We want to find the biaxial strain in the (110) plane at which LaPd3Se4 (Pm-3n) has a strain normal to the plane of 1.9 %, allowing 0.2 % either way. Each run is a calculation with PET-MAD-S 1.6 in UPET. Runs are available at -1.5, -0.75, +0.75 and +1.5 % and at no other settings.

We start at +0.75 % and get −0.9 %. It helps to recall that a crystal that is stretched in a plane usually gets thinner across it. With the value too low, this points us toward −1.5 %, which gives 1.9 %. This is within the tolerance of the target, so the search ends here after two runs.